**Finding the biaxial strain in the (0001) plane that gives Be (hcp) a chosen volume per atom**

We want the biaxial strain in the (0001) plane at which Be (hcp) has a volume per atom of 7.974 Å³, within 0.020 Å³. To find it, runs are made with PBEsol in the unnamed code. The choice of settings is limited to -1.6, -0.8, 0, +0.8 and +1.6 %, and no further values can be calculated.

The first run, at 0 %, gives 7.841 Å³. As things stand the result is too low. We know that stretching a crystal usually gives it more volume, and this points towards +1.6 %. That setting gives 8.087 Å³.

A straight line through the last two runs reaches the target at about +0.87 %. The nearest available setting is +0.8 %, which gives 7.964 Å³. The value lies inside the tolerance, so the search finishes with three runs.

For reference, the runs are gathered below in the sequence in which they were performed.

| strain (%) | volume per atom (Å³) |
|---|---|
| 0 | 7.841 |
| 1.6 | 8.087 |
| 0.8 | 7.964 |